**Search over pressure for a chosen density of MgAl2SnO6 (R32)**

For MgAl2SnO6 (R32), the pressure that gives a density of 5.13 g/cm³, within 0.01 g/cm³, is sought with CHGNet 0.3.0 calculations in the chgnet package. Only the settings 0, 4, 8 and 12 GPa are available for runs.

Starting at 0 GPa gives 4.92 g/cm³. The value so far is too low. Since pressure raises the density, the next run uses 4 GPa, which gives 5.04 g/cm³. A linear estimate from the last two runs puts the target near 7.0 GPa. The closest setting, 8 GPa, yields 5.13 g/cm³. That is close enough to 5.13 g/cm³, within tolerance, so no further run is made.